To find a shear modulus of 138.90 GPa, within 4.00 GPa, among 10 crystals of space group P4/mmm, we evaluate the candidates one at a time with PET-OMAD-S in UPET 0.3.1.

The table below collects the volume per atom of every candidate, taken from earlier calculations.

```json
[
  {"candidate": "Mg4GeSn", "volume per atom (Å³)": 23.5},
  {"candidate": "BaSrCl4", "volume per atom (Å³)": 29.6},
  {"candidate": "Al7Si", "volume per atom (Å³)": 15.8},
  {"candidate": "TaNbP2", "volume per atom (Å³)": 15.8},
  {"candidate": "CsPbBrCl2", "volume per atom (Å³)": 37.1},
  {"candidate": "Al2Ir", "volume per atom (Å³)": 16.9},
  {"candidate": "Al2CuIr", "volume per atom (Å³)": 13.1},
  {"candidate": "Mg2PbPBr3", "volume per atom (Å³)": 26.0},
  {"candidate": "TaCo2Rh", "volume per atom (Å³)": 12.5},
  {"candidate": "WMo", "volume per atom (Å³)": 15.5}
]
```

The search draws on a trend among crystals of space group P4/mmm: in earlier results, those with a larger volume per atom mostly show a lower shear modulus.

The first candidate is TaNbP2, and its shear modulus is 56.05 GPa.

To raise the result, the next candidate is TaCo2Rh, whose volume per atom of 12.5 Å³ is smaller. It gives 141.25 GPa.

The search therefore ends with this crystal, after two runs.